The task: find, among 10 crystals that contain scandium, a crystal whose minimum direct gap is 0.67 eV, within 0.09 eV. Each candidate gets its own LDA calculation in Quantum ESPRESSO 7.5. All structures here are relaxed beforehand with rev-vdW-DF2.

The table lists the mean atomic mass of each candidate, which we already know.

```
candidate    structure  mean atomic mass (u)
Sc2Ge2Se5        P-3m1                  70.0
ScInH2F2           R3m                  33.3
Sc2Ge2Te5        P-3m1                  97.0
KScH2F2            R3m                  20.7
Sc2Ge2O5         P-3m1                  35.0
NaScH2F2           R3m                  18.0
Sc2Ge2Se2S3       P3m1                  54.4
ScGa2BN4          P3m1                  31.4
ScB2N3            R-3c                  18.1
Sc2Ge2S5         P-3m1                  43.9
```

Among crystals that contain scandium, a higher mean atomic mass mostly goes with a smaller minimum direct gap, according to earlier results. This guides our next pick.

1. The first candidate is ScGa2BN4. It gives 2.18 eV.
2. The value is too high. Next comes Sc2Ge2Se2S3, whose mean atomic mass of 54.4 u is higher, and it gives 0.81 eV.
3. Too high. A higher mean atomic mass should help, so we try Sc2Ge2Se5 (70.0 u) and get 0.72 eV.

That value matches the target, 0.67 eV, and the search ends after three runs.